### Finding the biaxial strain in the (001) plane that gives Na2PtO2 (Immm) a chosen effective electron mass

The task is to find the biaxial strain in the (001) plane at which the effective electron mass of Na2PtO2 (Immm) reaches 0.833 mₑ, within 0.004 mₑ. We answer this with LDA calculations in GPAW. All structures were first relaxed with PBE and then used as they were. In this workflow the setting can take the values -2.4, -1.2, 0, +1.2 and +2.4 % and nothing in between.

A first run at 0 % yields 0.855 mₑ.

Since the result is too high and a single point says nothing about the direction, we add a run at +1.2 %, which gives 0.873 mₑ.

A linear estimate based on the last two runs points to about −1.5 %. At −1.2 %, the closest setting available, we obtain 0.834 mₑ.

With that, the target is reached within the tolerance and the workflow stops.

All runs described so far are summarized below, listed in the order they were performed.

```
strain (%),electron mass (mₑ)
0,0.855
1.2,0.873
-1.2,0.834
```